The strain along [110] under uniaxial stress at which TiTaPb2O6 (P4/mmm) attains a chosen volume per atom

We next determine the strain along [110] under uniaxial stress that gives TiTaPb2O6 (P4/mmm) a volume per atom of 13.23 Å³, within 0.01 Å³, through a series of MACE-MPA-0 calculations in MACE. Runs are available at -0.8, 0, +0.8 and +1.6 % and at no other settings.

At 0 %, the starting point, the result is 13.27 Å³. The value so far is too high. Since stretching a crystal usually gives it more volume, the next run moved to −0.8 %, which gave 13.23 Å³. This is within the tolerance of the target value, so the search ends here after two runs.